Search for the biaxial strain in the (001) plane that gives Si7Ge (P-4m2) the wanted volume per atom

Calculations with Tersoff (LAMMPS) were used to establish which biaxial strain in the (001) plane brings the volume per atom of Si7Ge (P-4m2) to 20.113 Å³, with a tolerance of 0.030 Å³. Runs are restricted to -3, -2, -1 and 0 %.

A value of 20.335 Å³ is obtained in the first run, at 0 %.

Because stretching a crystal usually gives it more volume, a result that is too high points to −1 % as the next setting. That run gives 20.133 Å³.

The search stops at −1 %, which gives 20.133 Å³ and so meets the target.